Calculations with CHGNet 0.3.0 in the chgnet package are used to determine the biaxial strain in the (001) plane at which LiFeP2O7 (P2_1) reaches a strain normal to the plane of 0.9 %, allowing a deviation of 0.2 %. Calculations are available only at -3, -1.5, +1.5 and +3 %, so the answer can be given only in terms of these settings.

Starting at +1.5 %, the first run returns -1.1 %.

The present value is too low. Given that a crystal that is stretched in a plane usually gets thinner across it, the appropriate step is towards -1.5 %, and the run at that setting returned 1.0 %. The result is thus within the tolerance, which concludes the search after two runs.